The aim is to find the strain along a shortest lattice vector under uniaxial stress at which the mean nearest-neighbour distance of WMoTe4 (single layer) reaches 2.7233 Å, within 0.0003 Å. Calculations with PBEsol in GPAW are used to answer this. Calculations are available only at -2, -1, 0, +1 and +2 %, so the question can be answered only for these settings.

The search begins at 0 %, where the result is 2.7202 Å.

Given that stretching a crystal usually moves its atoms apart, and that the present value is too low, the setting +2 % follows. Its result is 2.7241 Å.

With the target enclosed by the values at 0 % and +2 %, a run at the intermediate setting +1 % follows. The result is 2.7224 Å.

The target 2.7233 Å falls between the results for +1 % and +2 %, which are adjacent settings. Both miss the tolerance. Closest: +2 %, at 2.7241 Å. A straight line between the two results crosses the target near +1.5 %.